I looked for the strain along [010] under uniaxial stress that brings the volume per atom of TiSi2 (Fddd) to 13.68 Å³, within 0.02 Å³, using PBEsol in VASP 6.6.1. We can only run at -1, 0, +1 and +2 %, which means the closest match among those is the best we can report.

The first setting tried is 0 %, which gives 13.80 Å³. The current value is too high, and stretching a crystal usually gives it more volume. That makes −1 % the sensible next step. It gave 13.68 Å³. This one is inside the tolerance, which ends the search.